**Finding the pressure that gives Al2CoRu (P4/mmm) the wanted Fermi velocity**

At which pressure does the Fermi velocity of Al2CoRu (P4/mmm) come to 4.109 ×10⁵ m/s, within 0.007 ×10⁵ m/s? Calculations with PBEsol in CP2K 2026.2 answer this. Runs can only be set up at the following settings: 0, 3, 6 and 9 GPa.

The search begins at 0 GPa, which gives 3.956 ×10⁵ m/s. Since the starting setting was an extreme one and its result came out too low, the search can only move in one direction. Trying 6 GPa gives 4.058 ×10⁵ m/s. Taking a straight line through the last two points, the target falls at about 9.0 GPa. Running at the nearest setting, 9 GPa, gives 4.105 ×10⁵ m/s. Since this is within the tolerance, no further runs are needed. In total the search took three runs.